Which biaxial strain in the (0001) plane gives Te (P3_121) a mean nearest-neighbour distance of 2.898 Å, within 0.001 Å? Each run is a PBE calculation in VASP 6.6.1. Calculations can be done at -1, 0, +1 and +2 % only.

The first run, at 0 %, gives 2.891 Å.

Below target. To find the direction, a second run at +2 %: 2.877 Å.

The last two points put the target near -1.0 % on a straight line. Run at -1 %, the nearest available, gives 2.898 Å.

Within tolerance at -1 % (2.898 Å). Total: three runs.